### Mg3Sb2P4 (P-43m): matching a target minimum optical phonon frequency by adjusting the biaxial strain in the (001) plane

Our aim is a minimum optical phonon frequency of 81.82 cm⁻¹ for Mg3Sb2P4 (P-43m), within 2.00 cm⁻¹. The setting to vary is the biaxial strain in the (001) plane, and each run is a PBEsol calculation in VASP 6.6.1. Runs can be done at 0, +1.2, +2.4 and +3.6 %, but not at any setting in between or beyond.

We start at +3.6 % and get 68.26 cm⁻¹. The first run used the setting at one end of the range, and its value came out too low. That leaves only settings on one side, so the next run uses +2.4 %. It gives 78.45 cm⁻¹.

Still short of the target in the same direction, we continue to +1.2 %, which gives 86.61 cm⁻¹. Between +1.2 % and +2.4 %, two neighbouring settings, the result crosses the target of 81.82 cm⁻¹, yet neither result is close enough to count. The best we can offer is +2.4 %, which gives 78.45 cm⁻¹. Linear interpolation places the target near +1.9 %.